# How to tune the density of BP (wurtzite) through the share of P replaced by Sb

At which share of P replaced by Sb does the density of BP (wurtzite) reach 5.7 g/cm³? We allow a tolerance of 0.1 g/cm³ and find the answer with r2SCAN calculations in the unnamed plane-wave code. The settings available to us are limited to 0, 16.7, 66.7, 83.3 and 100 %, so the search has to stay within these values.

We begin at 66.7 %. This first run gives 5.4 g/cm³. So far the value is too low. To learn which way to move, we need a second point, and we take it at 16.7 %. The result is 3.8 g/cm³. The last two runs define a straight line, and that line reaches the target near 76 %. The closest setting on offer is 83.3 %. It gives 5.8 g/cm³. That result lies within the tolerance, and we can stop here. The search took three runs.